Goal: find the thickness of a film with (11-20) faces that brings the electron affinity of GaAlN2 (P3m1) to 3.450 eV within 0.020 eV, using PBE+D3 calculations in VASP 6.6.1. All structures used here had already been relaxed with PBEsol. The settings open to me are 4.7, 6.3, 7.9 and 9.4 Å. Nothing in between can be run.

A first calculation at 4.7 Å yields 3.832 eV. The first run was at the end of the setting range, and its value was too high. With only one direction left, I moved to 6.3 Å, which gave 3.570 eV.

Since the change went the right way but fell short, the next setting is 9.4 Å, further along. Result: 3.460 eV. This is close enough to the target of 3.450 eV, and the search ends after three runs.